Question: at which biaxial strain in the (001) plane does the maximum zone-centre phonon frequency without LO shift of KLaRu2O6 (Amm2) reach 707 cm⁻¹, within 6 cm⁻¹? Answered by calculations with PBEsol in the unnamed code. Given: calculations can be carried out at 0, +1.2, +2.4 and +3.6 % and at no intermediate or further setting.

The first run is at +1.2 % and gives 747 cm⁻¹. The result exceeds the target. To find the direction, a second run is made at +3.6 %, giving 662 cm⁻¹.

A straight line through the last two runs reaches the target at about +2.3 %. The nearest available setting is +2.4 %, which gives 704 cm⁻¹. The result lies within the tolerance around the target 707 cm⁻¹. The search stops after three runs.